## Films that contain selenium: screening for a target ionisation energy

The task is to find which of 16 films that contain selenium has an ionisation energy of 6.878 eV, within 0.080 eV. The ionisation energy is calculated for one candidate at a time with HSE06@PBE in GPAW 26.7.0. The crystal structures were relaxed beforehand with LDA.

For each candidate, the band gap is available from earlier work and is summarised here.

\begin{tabular}{lrrr}
\hline
candidate & crystal structure & film & band gap (eV) \\
\hline
Zn4SeS3(11-20) & P3m1 & 7.6 Å & 3.7 \\
PbSe(110) & rock salt & 8.7 Å & 1.5 \\
PdPtSe2S2(010) & P2\_1/c & 5.6 Å & 0.6 \\
Si5Se2O8(001) & – & 9 Å, Se at the surface & 3.5 \\
ZnHg2Te2Se(010) & – & 13 Å, Se at the surface & 1.1 \\
ZnCd2SeS2(010) & Cm & 8.0 Å & 2.8 \\
Zn2TeSe(11-20) & P3m1 & 6.1 Å & 2.9 \\
Ag2Se(100) & Cmcm & 4.5 Å & 2.7 \\
K2Se(111) & antifluorite & 17.2 Å & 3.0 \\
ZnCdSe2(11-20) & P3m1 & 8.1 Å & 2.8 \\
Mg2SeS(11-20) & R3m & 14.2 Å & 3.9 \\
K2Se3(110) & Cmc2\_1 & 17.9 Å & 1.6 \\
Zn2SeS(11-20) & P3m1 & 3.8 Å & 4.0 \\
Pb2TeSe(11-20) & R-3m & 8.8 Å & 1.3 \\
Ag6SeO2(111) & – & 8 Å, Se at the surface & 2.0 \\
Zn3SeS2(010) & Cc & 17.2 Å & 3.4 \\
\hline
\end{tabular}

For films that contain selenium, previous results indicate that the ionisation energy is mostly higher when the band gap is larger. This is used to order the candidates. The search began with Ag6SeO2(111). Its ionisation energy came out as 6.092 eV. Too low. Following the rule of thumb, Zn2TeSe(11-20) was chosen next for its larger band gap of 2.9 eV, and it gave 6.132 eV. As the value is too low, the search moved to a larger band gap, choosing Mg2SeS(11-20) (3.9 eV). The calculation gave 6.850 eV. The result matches the target of 6.878 eV, so this is the crystal that was looked for. The search took three runs.